## Looking through crystals that contain titanium for a target formation energy

Among 9 crystals that contain titanium, one with a formation energy of -0.7031 eV/atom, within 0.1000 eV/atom, is wanted. The calculations are done with TPSS in VASP, candidate by candidate.

The volume per atom of each candidate is known from earlier calculations and is listed below.

| candidate | structure | volume per atom (Å³) |
|---|---|---|
| Ti3Ru2Os | P-3m1 | 14.465 |
| Zr2TiPb3O9 | Pm | 14.038 |
| ZrTiO4 | P-4m2 | 10.615 |
| TiN | rock salt | 9.573 |
| Ti3RuOs2 | P-3m1 | 14.531 |
| Ti3VSi4 | Pmmm | 13.838 |
| TiTaN | P4/nmm | 12.588 |
| Ti3TaSi4 | Pmmm | 14.586 |
| Ba2HfTiO6 | Fm-3m | 13.760 |

For crystals that contain titanium, a larger volume per atom has mostly gone together with a higher formation energy in earlier results, and this helps us decide which candidate to try.

We begin with TiTaN. Its formation energy comes out as -0.8156 eV/atom.

That is too low. Moving to a larger volume per atom, we take Ba2HfTiO6, whose volume per atom is 13.760 Å³. Its result is -3.2959 eV/atom.

Against the rule of thumb, Ba2HfTiO6 took us further from the target. The volume per atom is clearly not the only factor, so the search continues. Since the result is below the target, we look for a larger volume per atom. Ti3TaSi4, at 14.586 Å³, gives -0.5108 eV/atom.

From a linear estimate, a volume per atom of about 14.529 Å³ should hit the target. Of the remaining crystals, Ti3RuOs2 is closest at 14.531 Å³, and its result is -0.7473 eV/atom.

This result meets the tolerance, so this crystal is the one we wanted.